The question for YB2 (P6/mmm) is at which biaxial strain in the (0001) plane its mean nearest-neighbour distance reaches 2.14 Å, within 0.01 Å. We answer it with PBE calculations in CP2K. For this study, runs are limited to -2, -1, 0, +1 and +2 %, with nothing in between.

Our first run is at 0 %. It comes out at 2.17 Å. So far the result is too high. We know that stretching a crystal usually moves its atoms apart, so that points to -1 % as the next setting. It gives 2.16 Å. From the last two runs, a linear estimate lands at about -3.0 %. The closest setting we can use is -2 %. Result: 2.14 Å. That is inside the tolerance, so the search stops here after three runs.